Target for ScFeGe (P-62m): volume per atom of 15.899 Å³, tolerance 0.005 Å³. The setting varied is strain along [0001] under uniaxial stress. Calculations use CHGNet 0.3.0 in the chgnet package. We can compute at -1.6, -0.8, 0, +0.8 and +1.6 %, and at no setting in between.

The first calculation, at +1.6 %, returns 16.003 Å³. As stretching a crystal usually gives it more volume, a value that is too high calls for a step toward +0.8 %. That run gives 15.977 Å³.

The last two runs put the target at about −1.60 % on a straight line. The closest setting, −1.6 %, gives 15.902 Å³. This is within tolerance of the target, so the search ends.